**Maximum atomic spin moment of VPbO3 (P4mm) as a function of share of O replaced by N**

At what share of O replaced by N does the maximum atomic spin moment of VPbO3 (P4mm) come to 0.468 μB, within 0.020 μB? Calculations with PBEsol in VASP 6.6.1 answer this. Values exist only at 0, 4.17, 8.33 and 16.67 %, with no intermediate settings.

Run one, at 0 %, gives 0.961 μB. The next run uses 4.17 % and gives 0.944 μB. It lies on the only remaining side, because the first run, at an extreme setting, was too high. The last step went the right way but not far enough, so 8.33 % is next, giving 0.894 μB. Continuing in the same direction to 16.67 % gives 0.480 μB. The target of 0.468 μB is thus met within the tolerance.